### Young's modulus among crystals of three elements

Which of 12 crystals of three elements has a Young's modulus of 356 GPa, within a tolerance of 10 GPa? To answer this, the Young's modulus is computed for each candidate in turn with PBEsol in the unnamed plane-wave code. The volumes per atom of the candidates are known from previous calculations and are given below.

| candidate | structure | volume per atom (Å³) |
|---|---|---|
| Ge2SnC3 | Imm2 | 13.13 |
| Ge3SnS8 | C2 | 24.57 |
| InAu2Pd | P4/mmm | 17.03 |
| La2BiTe | I4_1/amd | 33.96 |
| Hf2AlC | R-3m | 16.26 |
| Co2NiTe4 | spinel | 20.26 |
| Ta8Nb2C5 | C2/m | 13.65 |
| TaW2N3 | P-62m | 10.24 |
| Zr4AgAu | P4/mmm | 20.54 |
| Sc2AlN3 | P-3m1 | 10.20 |
| Mg2SnS3 | P-3m1 | 19.66 |
| TiNbC | R3m | 13.35 |

In crystals of three elements, a larger volume per atom has usually been associated with a lower Young's modulus. This observation, limited to crystals of three elements, guides the order in which candidates are examined.

For Ge3SnS8, the first candidate, the Young's modulus is found to be 29 GPa. As the result is too low, TaW2N3 is chosen next, its volume per atom of 10.24 Å³ being smaller. It produces 516 GPa. The last two results, taken along a straight line, suggest a volume per atom near 14.95 Å³. Among those not yet calculated, Ta8Nb2C5 comes closest at 13.65 Å³. Its result is 362 GPa. Accordingly, this is the crystal sought, and no further candidates need to be examined.